So here's the problem: for Mg2Zn3CdO6 (Pmmm), what biaxial strain in the (001) plane gives an in-plane stress of 4.882 GPa, to within 0.500 GPa? We'll work it out with PBEsol calculations in VASP 6.6.1. Runs exist for -1.6, -0.8, +0.8 and +1.6 %. Those are the only settings we can pick from.

So first we try −0.8 %. That gives −2.477 GPa. The value so far is too low. We know that more stretching needs more tensile stress, so the next setting should lie on the side that corrects this. That points to +1.6 %, which gives 4.722 GPa. This result is within the tolerance, which ends the search.